Which of 12 crystals that contain gold reaches a density of 10.903 g/cm³, within 0.400 g/cm³? To answer this, the density is calculated with PET-OMat-S in UPET 0.3.1, one candidate after another.

The table below lists the candidates together with their mean atomic mass, which is already known.

| candidate | structure | mean atomic mass (u) |
|---|---|---|
| LiCdAu2Pt4 | Pmmm | 161.7 |
| TmAu | CsCl type | 182.9 |
| Co2AuPdGe4 | Pm | 89.0 |
| In3Au7 | C2 | 172.3 |
| ZnNiCuAu | F-43m | 96.1 |
| Cs2InAuBr6 | Fm-3m | 105.7 |
| GaAuS2 | I-42d | 82.7 |
| Zn5Au | P-62m | 87.3 |
| CoAuSn8 | C222 | 120.6 |
| LaAlAu3Si | P2/m | 130.8 |
| CuAgAuSn | P3m1 | 121.8 |
| NaAuCl2 | P4/mmm | 72.7 |

Among crystals that contain gold, a higher mean atomic mass has mostly gone together with a higher density in earlier results, which provides a guide for the search.

For the first candidate, LiCdAu2Pt4, the result is 16.462 g/cm³.

With the value too high, the next choice is Cs2InAuBr6, which has a lower mean atomic mass of 105.7 u and gives 5.010 g/cm³.

A linear estimate based on the last two results suggests a mean atomic mass of about 134.5 u. Of the remaining crystals, LaAlAu3Si (130.8 u) lies nearest to this, and its result is 10.937 g/cm³.

This is accordingly the crystal that the search set out to find.